At which pressure does the mean nearest-neighbour distance of Al2GaSb2As (Imm2) reach 2.537 Å? We allow a tolerance of 0.004 Å and find the answer with PET-OMat-S calculations in UPET 0.3.1. To answer this, we work with a short list of settings: 0, 1.5, 3, 4.5 and 6 GPa. No other settings can be used for the runs.

We begin at 0 GPa. This first run gives 2.563 Å. The value so far is too high. We know that pressure usually brings the atoms closer together, so the next setting should lie on the side this points to. We try 3 GPa, which gives 2.519 Å. A linear estimate from the last two runs puts the target at about 1.8 GPa. The nearest setting we can use is 1.5 GPa, which gives 2.540 Å. This meets the target: at 1.5 GPa, the value is 2.540 Å, close enough to 2.537 Å. That took three runs.